### Finding the strain along [100] under uniaxial stress at which HfSi (Pnma) reaches a target volume per atom

The volume per atom of HfSi (Pnma) is to reach 17.18 Å³, within 0.01 Å³, by a suitable choice of strain along [100] under uniaxial stress. Calculations with SevenNet-0 in SevenNet find it. The search is restricted to -1, -0.5, 0, +0.5 and +1 %, since no other settings can be run.

At 0 %, the first run gives 17.21 Å³. The value is too high. We know that stretching a crystal usually gives it more volume, so -1 % is the setting to try, and it yields 17.15 Å³. The last two runs, joined by a straight line, meet the target at about -0.50 %. At -0.5 %, the nearest setting, the result is 17.18 Å³. This lies within the tolerance, so the search ends after three runs.

All runs described above appear in the table below, in the sequence in which they were carried out.

```
strain (%)  volume per atom (Å³)
0                          17.21
-1                         17.15
-0.5                       17.18
```